## Tuning the density of Cr7MoN8 (Cm) through the biaxial strain in the (001) plane

The question was at which biaxial strain in the (001) plane the density of Cr7MoN8 (Cm) reached 6.886 g/cm³, within 0.008 g/cm³. We answered it with MACE-MPA-0 calculations in MACE 0.3.16. We could run the calculations at -0.75, 0, +0.75 and +1.5 % and at no other settings.

The first run was at 0 %. It gave 6.995 g/cm³. So far the result was too high. It is known that stretching a crystal usually lowers its density. That pointed to +0.75 % as the next setting. The run gave 6.941 g/cm³. The linear estimate from the last two runs was about +1.51 %. The nearest setting we could use was +1.5 %. There the value was 6.885 g/cm³. The target was 6.886 g/cm³, and this result fell within the tolerance. The search ended.